At which pressure does the density of states near the Fermi level of Ti5Se4 (I4/m) reach 0.699 states/eV per atom, within 0.005 states/eV per atom? This is determined here through PBEsol calculations in CP2K. All calculations start from geometries previously relaxed with r2SCAN. Calculations are available only at the following settings: 0, 2.5, 5 and 7.5 GPa.

The search begins at 0 GPa, which gives 0.748 states/eV per atom. An extreme setting was used for the first run, and the resulting value exceeded the target. The remaining settings all lie on one side of it. Of these, 5 GPa came next and gave 0.689 states/eV per atom.

With the target bracketed by 0 GPa and 5 GPa, a setting in between, 2.5 GPa, is chosen. The result is 0.715 states/eV per atom. The search ends without a suitable setting. Settings 2.5 GPa and 5 GPa are adjacent and bracket the target of 0.699 states/eV per atom, but both results fall outside the tolerance. Of the two, 5 GPa comes closest, at 0.689 states/eV per atom. A straight line between them would meet the target near 4.0 GPa.